### Required biaxial strain in the (001) plane for a given minimum optical phonon frequency of Si (diamond)

This memo records a search for the biaxial strain in the (001) plane at which Si (diamond) reaches a minimum optical phonon frequency of 501.11 cm⁻¹, give or take 0.60 cm⁻¹. All runs use SCC-DFTB in DFTB+ 25.1. For this check, calculations are possible at -2, -1, +1 and +2 % only, and I cannot add intermediate settings.

A first calculation at -2 % yields 510.07 cm⁻¹. The first run was at the end of the setting range, and its value was too high. With only one direction left, I moved to +1 %, which gave 501.29 cm⁻¹. The result is within tolerance of the target, so no further runs are needed. Total: two runs.